# Biaxial strain in the (001) plane needed for a chosen mean nearest-neighbour distance in FeCoNi2 (Pmm2)

At which biaxial strain in the (001) plane does the mean nearest-neighbour distance of FeCoNi2 (Pmm2) reach 2.3893 Å, within 0.0030 Å? We answer this with PBEsol calculations in Quantum ESPRESSO. We can only run the calculations at -3, -2, -1 and 0 %.

At 0 %, the first run gives 2.4527 Å. So far the result is too high. We know that stretching a crystal usually moves its atoms apart. This points to -2 %, which gives 2.4159 Å. A straight line through the last two points gives about -3.4 %. The nearest available setting is -3 %. It yields 2.3912 Å. That is close enough to 2.3893 Å. The search stops after three runs.